Screening of crystals that contain indium for a chosen mean nearest-neighbour distance

The question is which of 17 crystals that contain indium has a mean nearest-neighbour distance of 2.4593 Å, within 0.0300 Å. The mean nearest-neighbour distance is calculated with SevenNet-l3i5+D3(BJ) in SevenNet, one candidate at a time.

Known mean atomic masses of the candidates:

\begin{tabular}{lr}
\hline
candidate & mean atomic mass (u) \\
\hline
In3SbAs2 (P3m1) & 102.7 \\
NaInBr4 (P3m1) & 76.2 \\
CsInCl4 (P4\_2/nmc) & 64.9 \\
GaIn3Se3S (Pm) & 85.4 \\
ZrIn2PbO6 (R32) & 62.4 \\
Ga7InSe8 (Cm) & 77.2 \\
InAs (zinc blende) & 94.9 \\
AlInCu2O4 (P2/m) & 41.6 \\
Al2GaIn3Se4S2 (Cm) & 70.7 \\
GaIn7Se8 (Cm) & 94.1 \\
Ga3In2N5 (R3m) & 50.9 \\
Y2Al3GaIn2O12 (R3) & 37.5 \\
Ga3In5Te3Se5 (Cm) & 97.6 \\
Y3AlGa2In2N8 (C222) & 48.4 \\
AlGaIn2P4 (Cm) & 56.3 \\
NbInGe2O8 (I-4m2) & 40.1 \\
Zn3In2Te6 (P3m1) & 108.3 \\
\hline
\end{tabular}

Earlier results for crystals that contain indium show a trend. Those with a higher mean atomic mass mostly have a larger mean nearest-neighbour distance. This guides the choice of candidates.

Run 1: In3SbAs2. Result: 2.6777 Å. The value lies above the target. So the next candidate should have a lower mean atomic mass. GaIn3Se3S is chosen, at 85.4 u. Its result is 2.5336 Å. Linear estimate: mean atomic mass of about 76.5 u. Nearest remaining candidate: NaInBr4, at 76.2 u. Result: 2.8633 Å. Against expectation, NaInBr4 moved the result away from the target. The mean atomic mass does not explain everything. Since the value is too high, Y3AlGa2In2N8 follows. Its mean atomic mass of 48.4 u is lower. The calculation gives 2.1652 Å. A straight line through the last two results puts the target at a mean atomic mass of about 60.1 u. Among those left, ZrIn2PbO6 comes nearest, at 62.4 u. It gives 2.1072 Å. With ZrIn2PbO6, the value moved the wrong way. So the mean atomic mass alone does not decide the outcome. Since the value is too low, Al2GaIn3Se4S2 follows. Its mean atomic mass of 70.7 u is higher. The calculation gives 2.4849 Å. Its value meets the target of 2.4593 Å within the tolerance. The search stops with this crystal.